## The ionisation energy of BeSiAs2 (I-42d) as a function of thickness of a film with (110) faces, with a search for a target value

Using WC in GPAW, I searched for the thickness of a film with (110) faces that gives BeSiAs2 (I-42d) an ionisation energy of 5.199 eV, within 0.010 eV. The geometries used here had been relaxed with r2SCAN in advance. I can give results for 3.8, 7.5, 11.3 and 15.1 Å only, since these are the settings at which runs are possible.

The run at 3.8 Å comes first and gives 5.635 eV. At the extreme setting used first, the computed value is too high. The remaining settings lie on a single side, and 7.5 Å is taken next. It gives 5.248 eV. The last step helped but not enough, so I go on to 11.3 Å, which gives 5.194 eV. With this, the search is done. The result is within the tolerance, and it took three runs.